To find the share of Se replaced by S giving CdSe (zinc blende) a band gap of 1.513 eV (tolerance 0.030 eV), a series of r2SCAN calculations was carried out in VASP 6.6.1. Results can only be obtained for 0, 25, 50, 75 and 100 %.

Starting at 0 %, the result is 1.024 eV. With the first result too low at an end of the range, only one side of the settings was left to try. Setting 50 % came next and yielded 1.218 eV. The change was in the right direction but insufficient. At 100 %, further along, the result is 1.532 eV. The result is within the tolerance, and no further runs are needed. By interpolation, a value of exactly 1.513 eV corresponds to about 97.0 %.

The table below gives every run, in chronological order.

| share replaced (%) | band gap (eV) |
|---|---|
| 0 | 1.024 |
| 50 | 1.218 |
| 100 | 1.532 |